Among 16 films that contain phosphorus, I searched for one whose ionisation energy is 2.7 eV to within 0.1 eV. Each candidate was calculated separately with PBE in GPAW. From earlier calculations I already have the mean nearest-neighbour distance for every candidate, as shown in the following table.

```
candidate,crystal structure,film,mean nearest-neighbour distance (Å)
Al3PN2(110),Cmc2_1,15.1 Å,1.975
In4BiSbP2(11-20),–,"9 Å, Bi at the surface",2.644
Na3P(0001),P6_3/mmc,8.8 Å,2.908
ZnGeAsP(11-20),R3m,8.0 Å,2.383
AlInAsP(11-20),P3m1,10.3 Å,2.456
Al3AsP2(11-20),P3m1,5.9 Å,2.376
Li4CdP2(11-20),R-3m,8.7 Å,2.443
In2AsP(11-20),R3m,4.3 Å,2.546
Al3B2P5(100),Imm2,7.2 Å,2.112
Ga2AsP(11-20),R3m,11.8 Å,2.411
Al3SbAsP(11-20),P3m1,6.2 Å,2.452
Al5B5As8P2(11-20),–,"9 Å, P at the surface",2.144
In5As2P3(100),Imm2,6.4 Å,2.579
Al3InP4(11-20),P3m1,9.9 Å,2.379
TaNbAsP(010),Imm2,3.4 Å,2.458
K4ZnP2(11-20),R-3m,8.5 Å,2.779
```

For films that contain phosphorus, earlier results show that a larger mean nearest-neighbour distance mostly goes with a lower ionisation energy, and I choose the next candidate on that basis.

I started with Al5B5As8P2(11-20) and obtained 5.0 eV.

To bring the value down, I picked K4ZnP2(11-20), with a larger mean nearest-neighbour distance (2.779 Å), and got 2.8 eV.

That matches the target of 2.7 eV within the tolerance, so this is the crystal I was after.